Screening bismuth-doped crystals that contain germanium for a wanted value of substitution energy

The task is to pick from 12 bismuth-doped crystals that contain germanium one whose substitution energy is 1.4 eV, to within 0.2 eV. I run PBE calculations in VASP for one candidate after another.

The table below shows the distance to the site's neighbours for every candidate, taken from earlier calculations.

| candidate | crystal structure | defect | mean distance to neighbours (Å) |
|---|---|---|---|
| Si4GeSn3 | P-43m | Bi-doped, cell of 32 atoms | 2.772 |
| GeSn2Te2S | P3m1 | Bi-doped, cell of 24 atoms | 3.064 |
| SiGeSnN4 | Pm | Bi-doped, cell of 28 atoms | 2.181 |
| GeSb4Te4 | P-3m1 | Bi-doped, cell of 36 atoms | 3.165 |
| Pd6Si2Ge | P3 | Bi-doped, cell of 27 atoms | 2.799 |
| Si3GeC2 | I-4m2 | Bi-doped, cell of 30 atoms | 2.459 |
| SiGe2Sn | P3m1 | Bi-doped, cell of 32 atoms | 2.743 |
| SrLi2HfGe2 | P-62m | Bi-doped, cell of 36 atoms | 2.797 |
| Si9Ge | I-4 | Bi-doped, cell of 40 atoms | 2.682 |
| Si5GeC4 | Cm | Bi-doped, cell of 30 atoms | 2.313 |
| TiGeO4 | Pnc2 | Bi-doped, cell of 24 atoms | 2.207 |
| GePbB2O6 | R-3 | Bi-doped, cell of 40 atoms | 2.582 |

Among bismuth-doped crystals that contain germanium, a larger distance to the site's neighbours has mostly gone with a lower substitution energy in earlier results, and this guides my choice.

I begin with Bi-doped GePbB2O6 and get a substitution energy of 2.4 eV.

The value is too high, so the next candidate is Bi-doped SiGe2Sn, with a larger distance to the site's neighbours of 2.743 Å. It yields 0.7 eV.

I draw a straight line through the last two results. It meets the target at a distance to the site's neighbours near 2.677 Å, so I take Bi-doped Si9Ge, with 2.682 Å, and get 1.5 eV.

This is the crystal I was looking for, found after three runs.